**Matching a wanted mean nearest-neighbour distance within crystals of two elements**

Among 17 crystals of two elements, we look for one whose mean nearest-neighbour distance equals 2.3830 Å, within 0.0500 Å, calculating one candidate after another with PET-OMat-S in UPET 0.3.1.

The following table gives the mean atomic mass of the candidates, known before the search.

| candidate | structure | mean atomic mass (u) |
|---|---|---|
| Ti3Ge | Pm-3n | 54.06 |
| BaAl4 | I4/mmm | 49.05 |
| TlI | Cmcm | 165.64 |
| SiC3 | Imm2 | 16.03 |
| TaW7 | C2/m | 183.48 |
| CoSi2 | P6/mmm | 38.37 |
| In3Os | P4_2/mnm | 133.67 |
| Nb2O5 | C2/m | 37.97 |
| CoB | CsCl type | 34.87 |
| ZrTe | NiAs type | 109.41 |
| Si5Ge | I-4m2 | 35.51 |
| Lu2O3 | C2/m | 79.59 |
| SmTe | NiAs type | 138.98 |
| Mo2S3 | P2_1/m | 57.62 |
| Ge3Sn | P3m1 | 84.15 |
| FeF2 | P4_2/mnm | 31.28 |
| YTe | WC type | 108.25 |

For crystals of two elements, earlier results indicate that the mean atomic mass and the mean nearest-neighbour distance mostly rise together. The search therefore picks candidates by their mean atomic mass. We start with Ti3Ge, which gives 2.5972 Å. To bring the result down toward the target, we choose a lower mean atomic mass: FeF2 with 31.28 u, giving 2.0412 Å. We next calculate BaAl4, whose mean atomic mass of 49.05 u lies nearest to the estimate of about 45.28 u from a straight line through the last two results. It gives 2.8800 Å. A straight line through the last two results puts the target at a mean atomic mass of about 38.52 u. Of the remaining candidates, CoSi2 comes nearest (38.37 u) and gives 2.4537 Å. Joining the last two results by a straight line gives a mean atomic mass of roughly 36.60 u. We take Si5Ge (35.51 u), the nearest candidate left, and obtain 2.3786 Å. The search therefore ends with this crystal as the one sought.